Calculations with PBEsol in Quantum ESPRESSO are used to find a suitable biaxial strain in the (0001) plane for ScInO3 (R3c). The target is a density of 5.631 g/cm³. The tolerance is 0.010 g/cm³. Only the settings -2, -1, 0, +1 and +2 % are available for runs.

A first calculation is made at 0 %. It returns 5.687 g/cm³. The value so far is too high. Since stretching a crystal usually lowers its density, the next setting is taken from the side this points to. That setting is +1 %. It gives 5.632 g/cm³. This value lies within the tolerance. The search is complete after two runs.